For 10 crystals that contain gallium, a band gap of 0.732 eV is sought, within 0.050 eV. One candidate at a time is calculated, using PBE+D3 in GPAW 26.7.0. Values of volume per atom from earlier calculations are available for all candidates. They are shown here.

\begin{tabular}{lrr}
\hline
candidate & structure & volume per atom (Å³) \\
\hline
Al2GaP3 & Imm2 & 20.71 \\
GaSe & P6\_3mc & 25.19 \\
GaS & P6\_3mc & 22.19 \\
Al2GaAsP2 & Imm2 & 21.51 \\
GaTe & P6\_3mc & 31.01 \\
GaAs & wurtzite & 23.49 \\
GaInAs2 & Cm & 25.99 \\
BaLiGaP2 & I-4m2 & 21.07 \\
AlGaIn2N4 & P-42m & 13.31 \\
Ga2AsP & P2/m & 22.37 \\
\hline
\end{tabular}

Earlier results for crystals that contain gallium show that those with a larger volume per atom mostly have a smaller band gap. This is used to guide the choice. The search begins with Al2GaP3. It gives 1.639 eV. The value is too high. The next candidate, GaSe, has a larger volume per atom (25.19 Å³). For it, 0.734 eV is obtained. This crystal is accordingly the one looked for, and no further crystals are examined.